Question: at which shear strain between [0001] and [11-20] does the mean nearest-neighbour distance of La3Ti2AlO9 (P-3m1) reach 2.078 Å, within 0.002 Å? Answered by calculations with SevenNet-0 in SevenNet. Only the following settings are open for runs: 0, +1.5, +3 and +4.5 %.

First run at +1.5 %: 2.053 Å.

Below target. To find the direction, a second run at +4.5 %: 2.044 Å.

Direction reversed: run at 0 %, giving 2.078 Å.

The target was 2.078 Å, and this result is within tolerance. Done.